The aim is to find the biaxial strain in the (111) plane at which the volume per atom of HgSe (zinc blende) reaches 28.92 Å³, to within 0.08 Å³. The volume per atom is calculated with r2SCAN in VASP 6.6.1. Calculations are available only at the following settings: -2.4, -1.2, 0, +1.2 and +2.4 %.

The search begins at +1.2 %, which gives 30.08 Å³. Because stretching a crystal usually gives it more volume, a value that is too high points the search towards −1.2 %, where the result is 29.31 Å³. A linear estimate from the last two runs puts the target at about −2.4 %. The closest setting available is −2.4 %, and it gives 28.93 Å³. The result agrees with the target of 28.92 Å³ within the tolerance, so the search stops here.